## Crystals of space group P6_3/mmc and their minimum direct gaps: finding a match

The goal is a minimum direct gap of 1.00 eV, with a tolerance of 0.10 eV, among 12 crystals of space group P6_3/mmc. We work through them one by one with r2SCAN calculations in VASP. We took the structures as relaxed with PBEsol and then ran the calculations on them.

What we already know for every candidate is the mean atomic mass, listed here.

```json
[
  {"candidate": "MgF2", "mean atomic mass (u)": 21},
  {"candidate": "ScGaO3", "mean atomic mass (u)": 33},
  {"candidate": "Zn2Ga2O5", "mean atomic mass (u)": 39},
  {"candidate": "Na3Sb", "mean atomic mass (u)": 48},
  {"candidate": "MgCl2", "mean atomic mass (u)": 32},
  {"candidate": "MgBr2", "mean atomic mass (u)": 61},
  {"candidate": "Zn4Ga2O7", "mean atomic mass (u)": 39},
  {"candidate": "LiNbO2", "mean atomic mass (u)": 33},
  {"candidate": "YAlO3", "mean atomic mass (u)": 33},
  {"candidate": "MgI2", "mean atomic mass (u)": 93},
  {"candidate": "LiNbS2", "mean atomic mass (u)": 41},
  {"candidate": "YScO3", "mean atomic mass (u)": 36}
]
```

We can lean on what is known for crystals of space group P6_3/mmc. There, those with a higher mean atomic mass have mostly shown a smaller minimum direct gap, and this guides the choice.

Let's begin with Zn4Ga2O7. Its minimum direct gap is 1.48 eV.

Since that's too high, we look for a higher mean atomic mass. For LiNbS2 the mean atomic mass is 41 u, and the result is 1.78 eV.

The rule of thumb doesn't hold for LiNbS2: the result got further from the target, so other things matter besides the mean atomic mass. Since that's too high, we look for a higher mean atomic mass. For Na3Sb the mean atomic mass is 48 u, and the result is 1.02 eV.

This is close enough to the target of 1.00 eV, so the search can stop with this crystal.